# Finding a suitable density among crystals of four elements

The aim is to find, among 13 crystals of four elements, a crystal whose density is 6.7 g/cm³ to within 0.2 g/cm³. Candidates were calculated one after another using vdW-DF-C09 in SIESTA 5.4.2. The table below lists the mean atomic mass of each candidate, which is already known.

| candidate | mean atomic mass (u) |
|---|---|
| ReMoSe2S2 (P3m1) | 84.0 |
| Ba2HfPbO6 (P4/mmm) | 75.6 |
| Ba2TiSnO6 (Fm-3m) | 53.7 |
| NbInSi2O8 (I-4m2) | 32.7 |
| TaNb2PO10 (Pm) | 39.8 |
| Ti4AlW2Sn (R-3m) | 88.1 |
| Sr2ZrHfO6 (P4/mmm) | 54.1 |
| NaSr2SiI (P4mm) | 70.6 |
| Cs2ScAgCl6 (Fm-3m) | 63.1 |
| AlAuTeSe (Pmm2) | 107.6 |
| ZrHf2SnSe8 (P2/m) | 99.9 |
| ZrHfW2Mo2 (Imm2) | 138.2 |
| Ag4I2BrCl (I4mm) | 100.1 |

In earlier results for crystals of four elements, crystals with a higher mean atomic mass have mostly shown a higher density. This observation is used to choose among the candidates. The search begins with Sr2ZrHfO6, which gives 6.4 g/cm³. The next candidate is Cs2ScAgCl6, selected for its higher mean atomic mass of 63.1 u, since the previous value was too low. Its result is 3.9 g/cm³. Against the rule of thumb, Cs2ScAgCl6 takes the result further from the target. This indicates that the mean atomic mass does not account for everything, and the search is continued. The next candidate is ZrHf2SnSe8, selected for its higher mean atomic mass of 99.9 u, since the previous value was too low. Its result is 6.6 g/cm³. This crystal meets the target within the tolerance and is the one sought.